Using PBE in VASP, we look for the biaxial strain in the (0001) plane at which Hf4AlN3 (P6_3/mmc) has a mean nearest-neighbour distance of 2.3379 Å, give or take 0.0006 Å. Only the settings 0, +0.5, +1 and +1.5 % can be used for runs.

The search begins with a run at 0 %, which gives 2.3344 Å.

The next run uses +0.5 %. It was chosen because the value so far is too low and because stretching a crystal usually moves its atoms apart. The result is 2.3381 Å.

Since this is close enough to 2.3379 Å, within the tolerance, no further runs are needed. The search took two runs in total.